Among 11 crystals of space group C2/c, we look for one with a band gap of 8.7 eV within 0.2 eV. PBE0@PBE calculations in GPAW 26.7.0 handle one candidate after the other. A prior relaxation with r2SCAN provides the crystal structures for these calculations.

Each candidate comes with a known mean atomic mass, listed below.

| candidate | mean atomic mass (u) |
|---|---|
| CaMgSi2O6 | 21.7 |
| Al4CdO7 | 27.7 |
| SiO2 | 20.0 |
| CsAlS2 | 56.0 |
| Al2SiO5 | 20.3 |
| Ta2O5 | 63.1 |
| YTaO4 | 55.6 |
| YIn2N3 | 60.1 |
| Sr3Si2Sb4 | 89.6 |
| NaMgAlO3 | 20.4 |
| Nb2O5 | 38.0 |

In earlier results, crystals of space group C2/c whose mean atomic mass is higher mostly show a band gap that is smaller. The choice of candidates relies on this.

First, we calculate Ta2O5 and obtain 5.7 eV.

That is too low, so the next candidate has a lower mean atomic mass: Al4CdO7, at 27.7 u. It gives 5.6 eV.

The rule of thumb fails for Al4CdO7, whose result moves away from the target. Other factors besides the mean atomic mass matter. Since the value is too low, we move to a lower mean atomic mass and calculate SiO2 (20.0 u), which yields 8.6 eV.

This crystal meets the target, and the search ends.